Among 9 crystals that contain chlorine, one with a volume per atom of 29.7 Å³ (tolerance 0.6 Å³) is sought. Candidates are calculated one after the other with rev-vdW-DF2 in VASP 6.6.1. Known values of the mean atomic mass for the candidates are collected in this table.

| candidate | structure | mean atomic mass (u) |
|---|---|---|
| BiSCl | P6_3mc | 92 |
| IClF6 | Cm | 35 |
| Cu2AsCl | P4mm | 59 |
| Sr3Co2Cl2O5 | I4/mmm | 44 |
| InAuAsCl | P3m1 | 106 |
| VInP2Cl2 | Pm | 50 |
| CdSiAsCl | P3m1 | 63 |
| AuBNCl | P3m1 | 64 |
| GaInSbCl | P3m1 | 85 |

Since earlier results for crystals that contain chlorine show that a higher mean atomic mass mostly goes with a larger volume per atom, the mean atomic mass serves as a guide in this search.

1. We start with VInP2Cl2, which gives 21.0 Å³.
2. This is too low, so a crystal with a higher mean atomic mass is next: GaInSbCl, whose mean atomic mass is 85 u. It gives 30.0 Å³.

Since this is within the tolerance of the target, no further crystals need to be examined.